# The minimum direct gap of crystals of space group I4_1/amd and the search for a target value

We look among 10 crystals of space group I4_1/amd for one with a minimum direct gap of 6.912 eV, within 0.200 eV. The minimum direct gap is calculated with HSE06 in VASP, one candidate after another. Before these calculations, the structures were relaxed with a different method, r2SCAN. For every candidate we already know the mean atomic mass, as given in the following table.

```
candidate,mean atomic mass (u)
ScPO4,23
ZrSe2,83
BaLi2O2,37
Si2Sn,58
LuVS4,59
SnO2,50
BaAg2O2,77
BaAu2O2,113
LuInN2,79
LiGaO2,27
```

To guide the choice, we rely on earlier results for crystals of space group I4_1/amd: in these, a higher mean atomic mass is mostly found together with a smaller minimum direct gap.

The first candidate is LiGaO2. Its minimum direct gap is 5.568 eV.

This is too low, so the next candidate should have a lower mean atomic mass. We take ScPO4, with a mean atomic mass of 23 u, and obtain 6.979 eV.

This crystal therefore meets the target of 6.912 eV within the tolerance, and the search ends after two runs.